The goal is a density of 4.41 g/cm³ for CaTe (rock salt), within 0.01 g/cm³. The setting varied is the strain along [001] under uniaxial stress. Calculations use PBEsol in Quantum ESPRESSO 7.5. Runs are possible only at the following settings: -2, -1, 0, +1 and +2 %.

At 0 %, the first run gives 4.47 g/cm³. The current value is too high. It is known that stretching a crystal usually lowers its density. The search therefore moves to +1 %, which gives 4.44 g/cm³.

A straight line through the last two runs reaches the target at about +2.0 %. The nearest available setting is +2 %. The run at +2 % gives 4.40 g/cm³. The target of 4.41 g/cm³ is reached within the tolerance. The search stops after three runs.

The table below lists all runs described above, in the order in which they were made.

| strain (%) | density (g/cm³) |
|---|---|
| 0 | 4.47 |
| 1 | 4.44 |
| 2 | 4.40 |